Finding the biaxial strain in the (100) plane that gives AuSi2N3 (Cmc2_1) a desired minimum direct gap

Here the question is at which biaxial strain in the (100) plane the minimum direct gap of AuSi2N3 (Cmc2_1) comes to 1.74 eV (within 0.01 eV). Calculations with LDA in Quantum ESPRESSO provide the answer. Before the calculations reported here, each structure was relaxed with r2SCAN. Runs are available at -1.2, 0, +1.2 and +2.4 % and at no other settings.

Our first calculation was done at +1.2 %. It yields 1.81 eV. This is too high. We needed a second point to see which direction helps and chose +2.4 %, which gives 1.82 eV. That step moved away from the target, so we turned around and tried 0 %, which yields 1.78 eV. We are closer now but not there yet, so we went on to −1.2 % and found 1.74 eV. This meets the target of 1.74 eV within the tolerance, which concludes the search.